## A search of crystals of space group R-3m for a specified refractive index

Which of 11 crystals of space group R-3m has a refractive index of 2.2, within 0.1? We calculated the refractive index with PBEsol in the unnamed code, one candidate at a time. The minimum direct gap of each candidate, known from earlier calculations, is listed in the following table.

```
candidate    minimum direct gap (eV)
LaCuO2                          2.39
AlGaAg2O4                       2.27
Cs4ZrGeCl12                     2.56
Al4GaN5                         4.07
Mg3ZnGe2O8                      2.35
BaSrTe2                         2.02
Cs4TiGeCl12                     2.27
LiScO2                          3.84
Cs4HfGeCl12                     2.56
ZrSi5N8                         1.50
MgZn3C4N8                       2.53
```

The choice of candidates was guided by earlier results for crystals of space group R-3m, in which a larger minimum direct gap mostly goes with a lower refractive index.

1. For AlGaAg2O4, the first candidate, the calculation yields 2.5.
2. Since the result is too high, Cs4ZrGeCl12, whose minimum direct gap is larger at 2.56 eV, was calculated next, giving 1.7.
3. Fitting a straight line to the last two points, the target corresponds to a minimum direct gap near 2.38 eV. LaCuO2, at 2.39 eV, is the nearest candidate left and yields 2.2.

The target is met by LaCuO2, which gives 2.2.